### A search of crystals of two elements for a given band gap

The search covers 14 crystals of two elements for a band gap of 2.623 eV ± 0.200 eV. Each candidate is calculated separately with PBE+rVV10L in VASP 6.6.1. Geometries come from an earlier relaxation with PBEsol. The table gives the known mean atomic mass of every candidate.

```
candidate           mean atomic mass (u)
Ta2O5 (Cmmm)                       63.13
TiO2 (Pbcn)                        26.62
InN (wurtzite)                     64.41
InP (wurtzite)                     72.90
HfO2 (P4_2/nmc)                    70.16
SiO2 (P4_12_12)                    20.03
GeO2 (Pbcn)                        34.88
WSi2 (I4/mmm)                      80.00
Zr5Si3 (P6_3/mcm)                  67.55
AgF (rock salt)                    63.43
GeO2 (rutile)                      34.88
SiGe (R3m)                         50.36
FeTe (NiAs type)                   91.72
BeSe (zinc blende)                 43.99
```

Earlier results for crystals of two elements show that those with a higher mean atomic mass mostly have a smaller band gap. This guides the choice of the next candidate. The first candidate is AgF, with a band gap of 0.000 eV. GeO2 (Pbcn) follows, chosen for its lower mean atomic mass of 34.88 u. Result: 1.916 eV. Estimating linearly, the target corresponds to a mean atomic mass of about 24.35 u. TiO2, at 26.62 u, is run next and gives 2.662 eV. The result lies within the tolerance, so the search stops at this crystal.